# Target density in crystals that contain carbon: a candidate search

The question is which of 12 crystals that contain carbon has a density of 6.36 g/cm³, within 0.40 g/cm³. The density is calculated for one candidate at a time with PET-OMAD-S in UPET 0.3.1. For each candidate, the mean atomic mass is already available:

| candidate | structure | mean atomic mass (u) |
|---|---|---|
| Ti8C5 | R-3m | 34 |
| Zr3CN2 | C2/m | 52 |
| TaNbC2 | Pm | 74 |
| SiGe2Sn3C6 | Cm | 50 |
| Ti4C3O | Cmmm | 30 |
| NbAlC2 | P6_3mc | 36 |
| TaNbCN | R3m | 75 |
| Ta3CN2 | Amm2 | 97 |
| Si7C | R3m | 26 |
| NbVCN | P4/mmm | 42 |
| Zr2HfSiC4 | P3m1 | 55 |
| Hf4TaC2N3 | R-3m | 96 |

Among crystals that contain carbon, mean atomic mass and density mostly rise together according to earlier results. This trend was used to pick the next candidate. Starting with Ta3CN2, a value of 14.06 g/cm³ is found. Too high a value is obtained, so the search moves to a lower mean atomic mass. SiGe2Sn3C6, at 50 u, gives 6.11 g/cm³. This crystal is thus the one that was sought, found after two runs.